The aim is to find the pressure at which the lattice parameter a of MgGeO2 (P4mm) reaches 3.733 Å, to within 0.004 Å. This is determined from calculations with rev-vdW-DF2 in VASP. Calculations are available only at 0, 1.5, 3 and 6 GPa.

A first run at 0 GPa yields 3.774 Å.

At this stage the result is too high. It is known that pressure usually shortens the lattice parameters, so the search moved to 1.5 GPa, which gave 3.755 Å.

A straight line through the last two runs reaches the target at about 3.2 GPa. The nearest available setting is 3 GPa, which gives 3.741 Å.

The change was in the right direction but insufficient. At 6 GPa, further along, the result is 3.719 Å.

The target of 3.733 Å falls between the results of two adjacent settings, 3 GPa and 6 GPa, and no available setting lies between these. Neither result is within the tolerance. The best available is 3 GPa, giving 3.741 Å, and a straight-line estimate places the target near 4.1 GPa.